Here is a search problem. For Hf2Sn2Pb3C3 (R3m), at which pressure does the mean nearest-neighbour distance come to 2.3512 Å within 0.0020 Å? The runs use PET-OMAD-S in UPET. Keep in mind that results can be obtained for 0, 2, 4 and 6 GPa only, so those are the settings we can check.

As a starting point we take 0 GPa, which gives 2.3949 Å. The value so far is too high. Since pressure usually brings the atoms closer together, the next setting should be 4 GPa. It gives 2.3648 Å. A straight line through the last two runs reaches the target at about 5.8 GPa. The nearest available setting is 6 GPa, and it gives 2.3525 Å. That is close enough to the target of 2.3512 Å, and we can stop.